We searched 10 films with (010) faces for a crystal whose electron affinity equals 2.838 eV to within 0.100 eV, calculating one candidate at a time with PBE in CP2K.

Previously calculated values of the mean nearest-neighbour distance for the candidates are summarised below.

| candidate | crystal structure | film | mean nearest-neighbour distance (Å) |
|---|---|---|---|
| GaInN2(010) | Pmc2_1 | 17.7 Å | 2.02 |
| GeSnO4(010) | P2_1/c | 9.3 Å | 1.92 |
| YTaO4(010) | P2_1/c | 9.9 Å | 1.95 |
| Sr2ZnWO6(010) | P2_1/c | 11.2 Å | 2.01 |
| CaF2(010) | – | 7 Å, F at the surface | 2.27 |
| ZnSnAsP(010) | Cc | 8.2 Å | 2.45 |
| In3SbAsP(010) | Imm2 | 6.6 Å | 2.68 |
| Si2GeN4(010) | P2_1/m | 5.9 Å | 1.70 |
| TiGeO4(010) | Cmmm | 6.4 Å | 1.86 |
| Sr2BrCl3(010) | – | 13 Å, Br at the surface | 2.91 |

Among films with (010) faces, earlier results showed that the electron affinity was mostly smaller where the mean nearest-neighbour distance was larger, and candidates were chosen accordingly. Starting with In3SbAsP(010), we obtained 4.342 eV. Since the value exceeded the target, the next candidate had a larger mean nearest-neighbour distance. This was Sr2BrCl3(010) (2.91 Å), which gave 2.843 eV. This crystal met the requirement, and the search ended after two runs.